**Adjustment of the mean nearest-neighbour distance of RbCl (rock salt) by pressure**

At which pressure does the mean nearest-neighbour distance of RbCl (rock salt) come to 3.27 Å, to within 0.01 Å? Calculations with PBEsol in VASP are used to answer this. Calculations are available only at the following settings: 0, 0.5, 1 and 2 GPa.

A first calculation at 1 GPa returns 3.22 Å. So far the result is too low. It is known that pressure usually brings the atoms closer together. The search therefore moves to 0 GPa, which yields 3.27 Å. This is close enough to the target of 3.27 Å to satisfy the tolerance. The search therefore ends, having required two runs.